This section determines which biaxial strain in the (010) plane brings the density of Mg4Zn3O7 (Imm2) to 5.095 g/cm³ within 0.010 g/cm³, using rigid-ion Morse in LAMMPS. Calculations are available only at 0, +1, +2 and +3 %.

At 0 %, the starting point, the value is 5.157 g/cm³. It is known that stretching a crystal usually lowers its density. Given a result that is too high, the search continued with +1 %, which gave 5.092 g/cm³. This meets the target 5.095 g/cm³ within the tolerance, and no further run is needed. The runs, interpolated, suggest that exactly 5.095 g/cm³ corresponds to about +0.95 %.